Problem: at which biaxial strain in the (0001) plane does the band gap of Ge3N4 (P6_3/m) reach 2.418 eV, to within 0.020 eV? This is answered by calculations with PBEsol in the unnamed code. The runs are restricted to -3.6, -2.4, -1.2 and 0 %, and no other settings are available.

At 0 % the result is 2.088 eV. Since the first run was already at an end of the range and came out too low, all remaining settings lie on one side. -2.4 % is next and gives 2.423 eV. This is within the tolerance of the target, so the search ends here.